### Finding the pressure that gives Al2B3P2N3 (Cm) a wanted density

We want the density of Al2B3P2N3 (Cm) to come to 3.274 g/cm³, within 0.010 g/cm³, by changing the pressure. Calculations with r2SCAN in the unnamed code show when it does. The choice is limited to 0, 5, 10, 15 and 20 GPa, the only settings at which runs can be made.

The first run, at 0 GPa, gives 3.126 g/cm³. So far the result is too low. We know that pressure raises the density, so we move to 5 GPa and get 3.205 g/cm³.

A straight line through the last two runs reaches the target at about 9.4 GPa. The nearest available setting is 10 GPa, which gives 3.278 g/cm³. This is within the tolerance, so the search stops here.